The question is which of 14 point defects in crystals that contain carbon has a change in volume per atom of 4.0 %, within 0.2 %. The change in volume per atom is calculated with r2SCAN in the unnamed plane-wave code, one candidate at a time.

Earlier calculations already give the distance to the site's neighbours of every candidate. They are listed below.

| candidate | crystal structure | defect | mean distance to neighbours (Å) |
|---|---|---|---|
| VSiC2 | P3m1 | 25% Bi | 2.439 |
| Hf4CN2 | I4/mmm | B-doped, cell of 35 atoms | 2.319 |
| MnCN2 | R-3m | O-doped, cell of 32 atoms | 1.213 |
| Zr2CN | P4/mmm | O-doped, cell of 32 atoms | 2.397 |
| CsCSN | Pnma | B-doped, cell of 32 atoms | 1.319 |
| ZrSiC2 | P6_3mc | La-doped, cell of 32 atoms | 2.356 |
| TiTaCN | R3m | Nb-doped, cell of 28 atoms | 2.219 |
| Si5C | C2/m | P-doped, cell of 36 atoms | 1.944 |
| Mo6C5 | C2/m | P-doped, cell of 33 atoms | 2.387 |
| TiAl2W3C2 | P3m1 | V-doped, cell of 32 atoms | 2.036 |
| TiNbCN | R3m | 14.3% Cl | 2.491 |
| V2AlC | P6_3/mmc | B-doped, cell of 32 atoms | 2.046 |
| Ti6CN5 | C2/m | F-doped, cell of 24 atoms | 2.293 |
| ZrHfC | Pmn2_1 | Y-doped, cell of 24 atoms | 2.424 |

In earlier results for point defects in crystals that contain carbon, the change in volume per atom was mostly larger where the distance to the site's neighbours was larger. I took this as the guide for the search.

The first candidate is B-doped Hf4CN2, with a change in volume per atom of 1.2 %. Below the target. TiNbCN with 14.3% Cl has a larger distance to the site's neighbours, 2.491 Å, and gives 4.0 %. This crystal is the one being sought, so the search ends after two runs.